### How the strain normal to the plane of Ba2LiScO4 (P4/mmm) depends on biaxial strain in the (001) plane: status of the search

For Ba2LiScO4 (P4/mmm), I want to know at which biaxial strain in the (001) plane the strain normal to the plane equals -0.486 % to within 0.050 %. I run MACE with MACE-MPA-0 at a series of settings to find out. For this question I am limited to the settings -1, -0.5, +0.5 and +1 %, and I cannot place runs between them.

I started at -1 %, which gives 0.546 %.
The value so far was too high. Since a crystal that is stretched in a plane usually gets thinner across it, I moved to +0.5 %, on the side this points to, and obtained -0.255 %.
On a linear estimate through the last two runs, the target lies at about +0.93 %. I used +1 %, the nearest available, and obtained -0.500 %.
This is within the tolerance, so I stopped the search after three runs.